**Finding the biaxial strain in the (0001) plane that gives V2C (CdI2 type) a chosen density**

The aim is to find the biaxial strain in the (0001) plane at which V2C (CdI2 type) has a density of 5.72 g/cm³, within 0.01 g/cm³. Method: PBEsol in GPAW 26.7.0. Calculations can be done at 0, +0.75, +1.5 and +2.25 % and at no other setting.

A run at 0 % yields 5.92 g/cm³. The value so far is too high. Since stretching a crystal usually lowers its density, the next setting is +0.75 %. It gives 5.85 g/cm³. A straight line through the last two runs reaches the target at about +2.14 %. The nearest available setting is +2.25 %, which gives 5.72 g/cm³. Close enough to the target. Search finished after three runs.